**Target pressure of Al (fcc) and the corresponding volume per atom**

A pressure of -6.6 GPa, within 0.4 GPa, was sought for Al (fcc) by varying the volume per atom. All runs were performed with SVWN5 in VASP. The settings available for the runs are limited to 15.607, 16.603, 16.935 and 17.598 Å³.

The calculation at 16.935 Å³, the first of the series, gave -4.7 GPa. The result up to this point was too high. This, together with the fact that a smaller volume means a higher pressure, led to 17.598 Å³ being calculated next, and -6.8 GPa was obtained. This result is within the tolerance, so the search was concluded. Between the runs, exactly -6.6 GPa is reached by interpolation at about 17.535 Å³.